At what share of In replaced by Al does the lattice parameter b of In3P2N (Pm) come to 3.64 Å, within 0.01 Å? Calculations with PBEsol in Quantum ESPRESSO 7.5 provide the answer. I could run the calculations only at the following settings: 0, 33.3, 66.7, 83.3 and 100 %.

The starting point was 66.7 %, where the value came out as 3.71 Å.

The value was too high. Since one run alone does not indicate the direction, a second run followed at 100 %, giving 3.60 Å.

According to a linear estimate, the target lies at about 88 %. The run at 83.3 %, as close to this as the settings allow, gave 3.67 Å.

This search found no suitable setting. For the neighbouring settings 83.3 % and 100 %, the results lie on either side of 3.64 Å, each outside the tolerance. I take 83.3 %, at 3.67 Å, as the closest, and linear interpolation suggests about 90 %.